Here 15 crystals that contain silicon are checked one at a time for an effective hole mass of 0.279 mₑ, to within 0.040 mₑ, using LDA in CP2K. From earlier calculations, we already know the minimum direct gap of every candidate. The table lists them.

```json
[
  {"candidate": "VInSi2O8 (I-4m2)", "minimum direct gap (eV)": 1.20},
  {"candidate": "Si14GeSn (P-4m2)", "minimum direct gap (eV)": 0.30},
  {"candidate": "SiGe (P-6m2)", "minimum direct gap (eV)": 0.66},
  {"candidate": "SiGeS4 (P-4m2)", "minimum direct gap (eV)": 1.45},
  {"candidate": "SiGe5N8 (R-3m)", "minimum direct gap (eV)": 2.21},
  {"candidate": "TiSiS4 (P-4m2)", "minimum direct gap (eV)": 1.06},
  {"candidate": "SiGe11 (P3m1)", "minimum direct gap (eV)": 0.36},
  {"candidate": "SiPbC2 (P3m1)", "minimum direct gap (eV)": 1.74},
  {"candidate": "SiC (zinc blende)", "minimum direct gap (eV)": 4.60},
  {"candidate": "ZrSi5Ge2C4 (R3)", "minimum direct gap (eV)": 0.90},
  {"candidate": "Si13C (R3)", "minimum direct gap (eV)": 1.26},
  {"candidate": "Zn2SiGeP4 (Pc)", "minimum direct gap (eV)": 1.26},
  {"candidate": "TiNiSi (half-Heusler)", "minimum direct gap (eV)": 1.27},
  {"candidate": "SiSn (wurtzite)", "minimum direct gap (eV)": 0.31},
  {"candidate": "SiGe2 (Imm2)", "minimum direct gap (eV)": 1.04}
]
```

The choice is guided by earlier results for crystals that contain silicon. There, crystals with a larger minimum direct gap mostly had a larger effective hole mass.

The first candidate is SiC. Its effective hole mass comes out at 0.516 mₑ. The last result sits above the target. Next comes SiGe5N8, with its smaller minimum direct gap of 2.21 eV, and it gives 0.773 mₑ. With SiGe5N8 the result moved further from the target, so the minimum direct gap is only a rough guide. We continue. Since the result is too high, we turn to Zn2SiGeP4, which has a smaller minimum direct gap (1.26 eV). It gives 0.301 mₑ. Found it after three runs. The search ends.